# Finding the biaxial strain in the (110) plane that gives GaN (zinc blende) a chosen density

This page records a search for the biaxial strain in the (110) plane at which the density of GaN (zinc blende) comes to 5.945 g/cm³, with a tolerance of 0.010 g/cm³. All runs use PBEsol in VASP 6.6.1. Only the settings 0, +1, +2 and +3 % are available for runs.

Starting at +1 %, the result is 6.029 g/cm³.

So far the result is too high, and we know that stretching a crystal usually lowers its density. That points to +3 % as the next setting. It gives 5.852 g/cm³.

A straight line through the last two runs reaches the target at about +1.9 %. The nearest available setting is +2 %, which gives 5.941 g/cm³.

This meets the target of 5.945 g/cm³ within the tolerance, so no further runs are needed.